The question is: what biaxial strain in the (001) plane brings the band gap of SnSiO4 (Cmmm) to 4.581 eV, to within 0.020 eV? The calculations use GLLB-SC in GPAW. The crystal structures were relaxed beforehand with a different method, PBEsol. Only the following settings can be used in a run: -0.5, 0, +0.5 and +1 %.

We start at 0 %. The result is 4.489 eV. This is too low. One run does not show which direction to go, so a second run is made at -0.5 %. It gives 4.595 eV. No further runs are needed, because this value is within the tolerance. In total, the search took two runs.